## Looking through crystals that contain selenium for a given band gap

This entry records a search among 9 crystals that contain selenium for a band gap of 1.2 eV, within 0.1 eV. I run r2SCAN in GPAW for one candidate at a time.

The formation energy of each candidate is known from earlier calculations:

| candidate | structure | formation energy (eV/atom) |
|---|---|---|
| AlCuSeS | Pmm2 | −0.8521 |
| NiSe | NiAs type | −0.2504 |
| ZrSnPb2Se6 | Cm | −0.7230 |
| In2CuAuTe2Se2 | C2 | −0.3904 |
| MgZn3Cd4Te5Se3 | Pm | −0.7025 |
| LiGaSe2 | I-42d | −1.0576 |
| CuRh2Se4 | spinel | −0.4744 |
| Mg2PbSe2S | Cmc2_1 | −1.1633 |
| Be4TeSe3 | P-43m | −0.7908 |

The choice is guided by earlier results for crystals that contain selenium, where a higher formation energy has mostly come with a smaller band gap.

The first candidate is CuRh2Se4, and its band gap comes out as 0.0 eV.

Too low, so I move to a lower formation energy and pick Be4TeSe3 (−0.7908 eV/atom). The result is 2.5 eV.

The last two results define a straight line that reaches the target at a formation energy of about −0.6263 eV/atom. Of the candidates not yet calculated, MgZn3Cd4Te5Se3 (−0.7025 eV/atom) is closest, and its result is 1.2 eV.

I stopped here, since this crystal fits the target of 1.2 eV.